At what biaxial strain in the (010) plane does the density of Zn2Pb4Te5Se (Pm) reach 6.98 g/cm³, within 0.01 g/cm³? Calculations with PET-MAD-S 1.6 in UPET were used to find out. Calculations are available only at the following settings: -2.4, -1.6, -0.8 and 0 %.

Starting from -1.6 %, the first result is 7.06 g/cm³.

The value so far is too high. Since stretching a crystal usually lowers its density, the next setting to try is 0 %, which gives 6.90 g/cm³.

A straight line through the last two runs reaches the target at about -0.80 %. The nearest available setting is -0.8 %, which gives 6.98 g/cm³.

The search is finished: the result lies within the tolerance, reached in three runs.